For Ga3InSe4 (P3m1), the strain along [11-20] under uniaxial stress is to be found at which the minimum direct gap equals 0.39 eV within 0.01 eV. Runs are made with PBE+D3 in CP2K 2026.2. The calculations were performed on structures previously relaxed at the PBE+D3(BJ) level. Calculations are available only at the settings -1.5, -0.75, 0, +0.75 and +1.5 %.

The initial run is carried out at 0 % and gives 0.51 eV.

As the result is too high and a single run does not indicate the direction, a second calculation is performed at +0.75 %, yielding 0.45 eV.

A linear estimate from the last two results places the target near +1.50 %. The closest setting available is +1.5 %, which yields 0.39 eV.

Accordingly, +1.5 % is the setting sought, with a value of 0.39 eV.